Finding the strain along [010] under uniaxial stress that gives GeS (Pnma) a chosen minimum direct gap

I want to find the strain along [010] under uniaxial stress at which GeS (Pnma) has a minimum direct gap of 1.347 eV, within 0.008 eV. For this I use r2SCAN in VASP 6.6.1. These values rest on structures that had already been relaxed, using rev-vdW-DF2 rather than the present method. For this question I work with the settings -2, -1, 0, +1 and +2 % only, because those are the ones at which a run can be done.

Starting at 0 %, I find 1.371 eV.

So far the result is too high, but one point alone does not show the direction. At +2 % I obtain 1.499 eV.

That moved away from the target. The next run is therefore at −1 %, on the other side, and gives 1.351 eV.

This is near enough to 1.347 eV, and the search is finished.